For Li2BrCl (P4/mmm), we look for the thickness of a film with (110) faces that brings the mean nearest-neighbour distance to 2.5876 Å, allowing a deviation of 0.0040 Å, and we do so by running PBE calculations in VASP 6.6.1. In answering this, we are restricted to the settings at which a run can be made, namely 5.3, 10.7, 16 and 21.4 Å.

The first run, at 5.3 Å, gives 2.5039 Å.

A value that is too low at an end of the range tells us which way to go, since settings exist on one side only. The next step is 16 Å, and this run gives 2.5697 Å.

The last step went in the right direction but not far enough, so we move further on, to 21.4 Å. It gives 2.5888 Å.

The result therefore lies close enough to the target of 2.5876 Å, and we stop after three runs.